Which of 12 crystals of space group Pm-3m has a maximum zone-centre phonon frequency without LO shift of 683 cm⁻¹, within 20 cm⁻¹? The maximum zone-centre phonon frequency without LO shift is calculated for one candidate at a time with PBEsol in VASP 6.6.1. The table lists the volume per atom of every candidate, taken from earlier calculations.

\begin{tabular}{lr}
\hline
candidate & volume per atom (Å³) \\
\hline
Rb3BrO & 32.40 \\
GaAl3N4 & 8.58 \\
Mg3BiH3 & 21.08 \\
La3YC & 28.87 \\
Mg3SbH3 & 20.20 \\
La3ScC & 28.02 \\
Sc3AlN & 16.75 \\
Ca3TlN & 23.25 \\
Mg3AsH3 & 16.80 \\
Y3InN & 21.57 \\
Mg3PH3 & 15.68 \\
Lu3InN & 19.68 \\
\hline
\end{tabular}

For crystals of space group Pm-3m, previous results link a larger volume per atom to a lower maximum zone-centre phonon frequency without LO shift in most cases, which informs the next choice.

First calculated: La3YC, at 139 cm⁻¹. The result falls short of the target. Next is a crystal with a smaller volume per atom, GaAl3N4 (8.58 Å³), which gives 676 cm⁻¹. This crystal meets the criterion, so no further candidates are checked.